### Search over strain along [100] under uniaxial stress for a set minimum direct gap of Sr2HfTiO6 (Pmm2)

Aim: find the strain along [100] under uniaxial stress at which Sr2HfTiO6 (Pmm2) has a minimum direct gap of 2.713 eV (tolerance 0.005 eV). Method: revPBE, run in SIESTA 5.4.2. All crystal structures had first been relaxed with PBEsol. Possible settings for the runs: 0, +0.75, +1.5 and +2.25 % only.

Starting at +2.25 % gives 2.703 eV. A value below the target at the end of the range leaves only one direction open. The run with +1.5 % comes next and gives 2.727 eV. The target of 2.713 eV lies between the results of the neighbouring settings +1.5 % and +2.25 %. Both fall outside tolerance, so the search stops here. +2.25 % is the nearer, at 2.703 eV. A straight line between them meets the target at roughly +1.94 %.